Biaxial strain in the (001) plane as a control parameter for the density of ZrSnPb2O6 (Amm2)

For ZrSnPb2O6 (Amm2), we look for the biaxial strain in the (001) plane that gives a density of 7.922 g/cm³, accepting a deviation of 0.010 g/cm³. The runs are done with MACE at the MACE-MPA-0 level. No settings other than -2, -1, 0, +1 and +2 % can be used for a run.

Run 1 is made at 0 %. Result: 8.114 g/cm³.

Known from physics: stretching a crystal usually lowers its density. With the current value too high, the search moves to +1 % and obtains 8.026 g/cm³.

Drawing a straight line through the last two results, we expect the target near +2.2 %. The closest setting we can use is +2 %. It gives 7.928 g/cm³.

That is close enough to the target, and no further run is needed.